This report tracks a search: we vary the pressure for TiTa2NbN4 (R3m) until its volume per atom reaches 10.311 Å³ within 0.020 Å³, calculating with PET-MAD-S 1.6 in UPET 0.3.1. At present the workflow accepts just the settings 0, 2, 4, 6 and 8 GPa.

Our first run uses 6 GPa and returns 10.236 Å³. The current value is too low, and pressure lowers the volume per atom. The next run therefore uses 4 GPa and returns 10.316 Å³. This is within the tolerance, so the search ends. If we interpolate between the runs, exactly 10.311 Å³ falls at about 4.13 GPa.